This search concerns CaHgSO (P6_3mc) and its strain normal to the plane. The target is 1.21 %, with a tolerance of 0.10 %. The setting to vary is the biaxial strain in the (0001) plane, and the runs use SevenNet-0 in SevenNet. The available settings are limited to -1.6, -0.8, +0.8 and +1.6 %.

The first setting tried is +1.6 %. The calculation gives -1.24 %.

The last value was too low. It is known that a crystal that is stretched in a plane usually gets thinner across it. We therefore try +0.8 %. With this setting the result is -0.62 %.

Drawing a straight line through the last two results gives about -1.56 % for the target. The nearest setting available is -1.6 %. It yields 1.24 %.

This value is close enough to 1.21 %. The search ends after three runs.